Here we look for a crystal with an elastic constant C12 of 147.49 GPa, within 5.00 GPa, among 13 crystals that contain aluminium. One candidate at a time is calculated with SevenNet-l3i5+D3(BJ) using SevenNet 0.13.0. Before we start, let's look at the volume per atom of each candidate, as found in earlier calculations.

| candidate | structure | volume per atom (Å³) |
|---|---|---|
| Al3In2P5 | R3m | 22.103 |
| AlInCdO4 | R3m | 12.487 |
| ScAlIn2O6 | R3 | 11.377 |
| Al2GaInN4 | P-42m | 11.841 |
| Sc2AlInO6 | P-6m2 | 11.809 |
| ScAlB2N4 | P-42m | 8.815 |
| LuAlGa2S6 | R3 | 19.032 |
| Al4In4Sb4As3P | R3m | 28.546 |
| Li2AlGaGe2 | R3m | 17.513 |
| AlAsO3 | R3m | 11.292 |
| ScAl5N6 | R3 | 10.944 |
| Al2Cd2Se5 | P-3m1 | 24.339 |
| YAl3O6 | R3 | 9.692 |

For crystals that contain aluminium, earlier results show a common pattern: when the volume per atom is larger, the elastic constant C12 is mostly lower. Let's use that to pick candidates.

1. To start, we calculate YAl3O6 and obtain 155.16 GPa.
2. That is too high, so next is a crystal with a larger volume per atom: AlAsO3, at 11.292 Å³. It gives 115.24 GPa.
3. From the last two results, a linear estimate points to a volume per atom of roughly 9.999 Å³. We try ScAl5N6, whose volume per atom of 10.944 Å³ is nearest, and obtain 150.79 GPa.

That value is close enough to the target of 147.49 GPa, and this crystal is the one the search was after. It took three runs.